# Search among films that contain tellurium for a target ionisation energy

This search looks among 14 films that contain tellurium for an ionisation energy of 4.843 eV, within 0.050 eV, calculating one candidate at a time with HSE06 in VASP. The crystal structures had been relaxed with PBEsol before these calculations.

For the candidates, earlier calculations provide the band gap listed here.

```
candidate          crystal structure                    film  band gap (eV)
Ge2BiSbTe5(010)                   Cm                  12.1 Å           1.02
Mg2TeS(11-20)                      –   9 Å, S at the surface           3.58
In2Te5(100)                     I4/m                  12.0 Å           1.68
Ge5Te2Se2S(010)                   Cm                   8.0 Å           0.90
Bi2Sb2Te3S3(010)                  Cm                   4.1 Å           2.14
Ge3Te2S(010)                      Cm                   6.1 Å           0.81
GaCuTeS(11-20)                   R3m                   4.0 Å           2.59
Sc2GeTe3Se(010)                 Imm2                   8.7 Å           0.87
CdHg2Te2S(010)                     –  14 Å, S at the surface           0.83
YAgTe2(100)                  P-42_1m                  13.8 Å           1.51
Ge4SnTe4Se(11-20)                R3m                   8.4 Å           0.97
CdTe(11-20)                 wurtzite                   4.6 Å           3.06
LaTeF(100)                    P4/nmm                   6.4 Å           1.60
BaTe3(100)                   P-42_1m                   4.0 Å           1.33
```

Among films that contain tellurium, a larger band gap has mostly gone with a higher ionisation energy in earlier results. The search uses this as a guide. For the first candidate, Bi2Sb2Te3S3(010), the result is 5.465 eV. BaTe3(100) follows, as its band gap of 1.33 eV is smaller and the last result was too high. The result is 4.803 eV. This is within the tolerance of the target, so this crystal is the one sought.